**Adjusting biaxial strain in the (0001) plane to reach a chosen mean nearest-neighbour distance in Co3Ni4Cu3 (P3m1)**

Task: find the biaxial strain in the (0001) plane at which the mean nearest-neighbour distance of Co3Ni4Cu3 (P3m1) reached 2.4568 Å, within 0.0040 Å. Calculations were run with EAM in LAMMPS 22 Jul 2025. Runs were possible only at -3, -2, -1 and 0 %.

The first run, at 0 %, gave 2.5043 Å. So far the result was too high. It is known that stretching a crystal usually moves its atoms apart. On that basis -1 % was chosen next. It gave 2.4828 Å.

From a straight line through the last two points, the target lay at about -2.2 %. At -2 %, the nearest available setting, the result was 2.4577 Å. The search ended here, since the result was inside the tolerance. Total: three runs.